# Finding the share of Br replaced by H at which KBr (rock salt) reaches a given lattice parameter a

Using PBEsol in VASP, we search for the share of Br replaced by H at which the lattice parameter a of KBr (rock salt) lies within 0.050 Å of 6.286 Å. We are restricted to the settings 0, 25, 50, 75 and 100 %, and no other runs can be performed.

The first run, at 75 %, gives 6.062 Å. The result falls short of the target. To learn which way to go, we add a run at 50 %, which yields 6.293 Å. The result is within the tolerance of the target, so we stop here, having made two runs.